Among 12 crystals of space group I4/mmm, we search for one with a density of 14.9 g/cm³ within 0.3 g/cm³, calculating each candidate separately with PET-OMat-S in UPET.

The mean atomic mass of each candidate is already known and listed below.

| candidate | mean atomic mass (u) |
|---|---|
| LaAu2B2 | 110.9 |
| AlCu3Pt4 | 124.7 |
| PtGe2 | 113.4 |
| CeAg2Si2 | 82.4 |
| TaAl2Ag | 85.7 |
| AlCuPt2 | 120.2 |
| Ta2NbMo2C5 | 70.7 |
| BaAg2S2 | 83.4 |
| AlSe | 53.0 |
| ScAg2 | 86.9 |
| LuFe2B2 | 61.7 |
| Ta2MoC3 | 82.3 |

Here we rely on earlier results for crystals of space group I4/mmm, in which a higher mean atomic mass mostly goes together with a higher density.

For AlCuPt2, the first candidate, the result is 14.2 g/cm³. As the value falls short of the target, the next candidate should have a higher mean atomic mass. This is AlCu3Pt4, at 124.7 u, which gives 14.9 g/cm³. With this crystal the search ends after two runs.